Calculations with r2SCAN+D3(BJ) in the unnamed plane-wave code were used to find the strain along [010] under uniaxial stress at which Bi2SeO5 (Aem2) has a volume per atom of 15.811 Å³, within 0.006 Å³. The calculations are limited to -1.5, -1, -0.5 and 0 %.

The starting point was -0.5 %, which gave 15.795 Å³.

So far the result is too low. It is known that stretching a crystal usually gives it more volume. The search therefore moves to 0 %. There the value is 15.825 Å³. The search ends without a suitable setting. The neighbouring settings -0.5 % and 0 % bracket the target of 15.811 Å³. Both results lie outside the tolerance. The nearer result is 15.825 Å³, obtained at 0 %. Linear interpolation places the target at about -0.23 %.